Searching crystals of space group R3m that contain arsenic for a given longitudinal speed of sound

Which of these 14 crystals of space group R3m that contain arsenic has a longitudinal speed of sound of 3.77 km/s? We accept anything within 0.10 km/s and check candidates one by one with MACE-MPA-0+D3(BJ) calculations in MACE.

Earlier calculations give us the mean nearest-neighbour distance of every candidate, as listed here:

```
candidate,mean nearest-neighbour distance (Å)
In5Sb2AsP2,2.6307
Al5As3P2,2.4021
CuSiAsS,2.2136
AlGa3SbAs3,2.4842
Al3GaSbAs3,2.4817
Ga2In2Bi3As,2.7117
AgBiAsI,2.8872
Ga2AsP,2.3825
Al2AsP,2.3811
Ga2In2Sb3As,2.6588
In2AsP,2.5798
ZnAl4As4Se,2.4359
Al4SbAsP2,2.4021
AlGaIn3As5,2.5294
```

To choose the next candidate, we lean on earlier results for crystals of space group R3m that contain arsenic, which show that those with a larger mean nearest-neighbour distance mostly have a lower longitudinal speed of sound.

First up is AlGa3SbAs3, with a longitudinal speed of sound of 4.63 km/s. Too high. In2AsP, whose mean nearest-neighbour distance is 2.5798 Å, is larger in mean nearest-neighbour distance and gives 4.34 km/s. The linear estimate from the last two results is a mean nearest-neighbour distance of about 2.7677 Å. We take Ga2In2Bi3As (2.7117 Å), the closest one left, and get 3.15 km/s. If we draw a straight line through the last two points, the target sits near a mean nearest-neighbour distance of 2.6430 Å. The nearest remaining candidate is In5Sb2AsP2, at 2.6307 Å, which gives 3.82 km/s. This is the one, so we stop the search here.